We screened 12 crystals that contain silicon for a minimum direct gap of 5.65 eV, within 0.20 eV, by calculating one candidate at a time with HSE03 in VASP. The geometries were taken from an earlier relaxation with PBEsol.

The previously known mean atomic mass of the candidates is tabulated below.

| candidate | structure | mean atomic mass (u) |
|---|---|---|
| HfPdSi | half-Heusler | 104.33 |
| ZrSi3Sn2O12 | P1 | 33.60 |
| SnSiO4 | I-4 | 35.13 |
| Si3Ge3N8 | Pm | 29.59 |
| HfNiSi | half-Heusler | 88.42 |
| Si3GeO8 | P2/m | 23.74 |
| SiGe7 | P3m1 | 67.06 |
| Si7Ge5 | Pmm2 | 46.65 |
| Hf2SiGeO8 | Cmm2 | 48.81 |
| ZnSiAs2 | I-42d | 60.83 |
| Si3GeC2 | C222_1 | 30.15 |
| ZrTi2Si3O12 | P1 | 25.73 |

Earlier results for crystals that contain silicon showed that those with a higher mean atomic mass mostly had a smaller minimum direct gap. This trend guided the choice of candidates.

1. First, 0.92 eV was obtained for Si7Ge5.
2. To raise the result, we selected Si3GeO8, whose mean atomic mass of 23.74 u was lower, and obtained 5.65 eV.

This crystal was accordingly the one sought, and no further candidates were examined after two runs.